Finding the share of C replaced by Ge that gives SiC (wurtzite) the wanted volume per atom

Question: at which share of C replaced by Ge does SiC (wurtzite) reach a volume per atom of 21.3 Å³, to within 0.6 Å³? The answer comes from HSE06 calculations run in the unnamed plane-wave code. The available runs cover 0, 16.7, 50, 83.3 and 100 %, and nothing in between or beyond.

Starting at 16.7 %, we get 11.7 Å³. The target is higher than that, but one point isn't enough to know which way to go. A run at 83.3 % gives 19.0 Å³.

The last step went the right way but not far enough, so the next run goes further, to 100 %. It gives 21.4 Å³. That is within the tolerance, so the search stops here. Between the runs, an interpolated estimate for exactly 21.3 Å³ is about 99.3 %.